The formation energy of crystals that contain tin: a targeted search

The aim is to find, among 15 crystals that contain tin, a crystal whose formation energy is −0.42 eV/atom to within 0.04 eV/atom. Candidates were calculated one after another using PET-OMat-S in UPET. The following table lists the mean nearest-neighbour distance of each candidate, taken from earlier calculations.

```json
[
  {"candidate": "Sn3PbSe2S2 (P4/mmm)", "mean nearest-neighbour distance (Å)": 3.00},
  {"candidate": "CsRbSnBr6 (F-43m)", "mean nearest-neighbour distance (Å)": 2.94},
  {"candidate": "CdAuSn8 (C222)", "mean nearest-neighbour distance (Å)": 2.94},
  {"candidate": "Si3Sn2Pb3 (P3m1)", "mean nearest-neighbour distance (Å)": 2.68},
  {"candidate": "FeCu5Sn6 (R-3)", "mean nearest-neighbour distance (Å)": 2.58},
  {"candidate": "Sn2Pb6Se5S3 (Pm)", "mean nearest-neighbour distance (Å)": 2.95},
  {"candidate": "AuSnBi (P3m1)", "mean nearest-neighbour distance (Å)": 2.84},
  {"candidate": "Si3Sn2 (R3m)", "mean nearest-neighbour distance (Å)": 2.54},
  {"candidate": "Hf2GeSn (P3m1)", "mean nearest-neighbour distance (Å)": 2.86},
  {"candidate": "Si3Ge4Sn2C (Cm)", "mean nearest-neighbour distance (Å)": 2.29},
  {"candidate": "Si3Sn4Pb (Pmm2)", "mean nearest-neighbour distance (Å)": 2.64},
  {"candidate": "In3Sn (I4/mmm)", "mean nearest-neighbour distance (Å)": 3.38},
  {"candidate": "AuPd5Sn6 (P-3m1)", "mean nearest-neighbour distance (Å)": 2.78},
  {"candidate": "ZnSnAs2 (I-42d)", "mean nearest-neighbour distance (Å)": 2.54},
  {"candidate": "Ti2Si3Sn2C3 (P3m1)", "mean nearest-neighbour distance (Å)": 2.11}
]
```

Among crystals that contain tin, a larger mean nearest-neighbour distance has in earlier results mostly gone together with a lower formation energy, and the search makes use of this. The value obtained for CsRbSnBr6, the starting candidate, is −1.38 eV/atom. The value lies below the target. Si3Ge4Sn2C, whose mean nearest-neighbour distance is smaller at 2.29 Å, is therefore calculated next and gives 0.25 eV/atom. To lower the result, a candidate with a larger mean nearest-neighbour distance is needed. AuPd5Sn6, at 2.78 Å, gives −0.45 eV/atom. The result falls within the tolerance, so this crystal is the one that was looked for, and the search ends after three runs.